A computational search of crystals of space group Pm that contain nitrogen for a specified band gap

Among 11 crystals of space group Pm that contain nitrogen, the aim is a band gap of 0.823 eV (tolerance 0.100 eV). Candidates are calculated one by one using LDA in CP2K 2026.2. These calculations start from structures relaxed with PBEsol. The mean atomic mass of each candidate is already known and listed below.

| candidate | mean atomic mass (u) |
|---|---|
| Al3InN4 | 31.47 |
| Mg2SiSnN4 | 31.43 |
| Al2Ga4Sb2PN3 | 54.11 |
| YScAl4N6 | 27.15 |
| Si2GeN4 | 26.40 |
| AlGa2SbN4 | 43.03 |
| Zn3In2Si3N8 | 38.88 |
| AlGa2AsN4 | 37.17 |
| Y3Sc2B3N8 | 31.32 |
| Al2GaInN4 | 36.82 |
| Al6GaInN8 | 28.66 |

For crystals of space group Pm that contain nitrogen, a smaller band gap has mostly been found together with a higher mean atomic mass, and the selection relies on this.

The first candidate is Al6GaInN8, with a band gap of 2.567 eV. Too high: the next candidate needs a higher mean atomic mass. Zn3In2Si3N8, at 38.88 u, yields 0.778 eV. No further candidates need to be examined, since this crystal meets the tolerance.